**The share of Te replaced by S at which W3MoTe4Se4 (Pm) reaches a target density**

The task: find the share of Te replaced by S at which W3MoTe4Se4 (Pm) has a density of 9.26 g/cm³, to within 0.06 g/cm³. We compute with PBE+D3(BJ) in GPAW. Runs are possible at 0, 25, 50, 75 and 100 %, and at no other setting.

We begin with 100 %. The result is 8.11 g/cm³.

The first run uses the extreme setting and gives a value that is too low. Only settings on one side remain, so the search moves to 50 %, which gives 8.78 g/cm³.

A linear estimate puts the target at about 14 %. The closest available setting is 25 %, which yields 9.05 g/cm³.

A straight line through the last two runs reaches the target at about 6 %. The nearest available setting, 0 %, gives 9.24 g/cm³.

This matches the target 9.26 g/cm³ within the tolerance, so no further run is needed. The search uses four runs.

The following table collects the runs in the sequence in which they are carried out.

| share replaced (%) | density (g/cm³) |
|---|---|
| 100 | 8.11 |
| 50 | 8.78 |
| 25 | 9.05 |
| 0 | 9.24 |